# Finding the biaxial strain in the (001) plane that gives Cs2Sn2I3Br3 (Pmmm) a target band gap

At which biaxial strain in the (001) plane does the band gap of Cs2Sn2I3Br3 (Pmmm) come to 1.072 eV, within 0.020 eV? We answer this with HSE06@PBE calculations in GPAW 26.7.0. The structures come from a prior relaxation with PBE. Runs are available at -1.5, -0.75, 0, +0.75 and +1.5 % and at no other setting.

At 0 %, the first calculation yields 0.921 eV. Too low so far. Lacking a direction from a single run, we calculate at -0.75 % and obtain 0.814 eV. The last two runs define a straight line that hits the target at about +1.06 %. We calculate at the nearest available setting, +0.75 %, which gives 1.022 eV. Since the last step goes the right way but stops short, we move on to +1.5 % and get 1.078 eV. This is within the tolerance, so the search ends.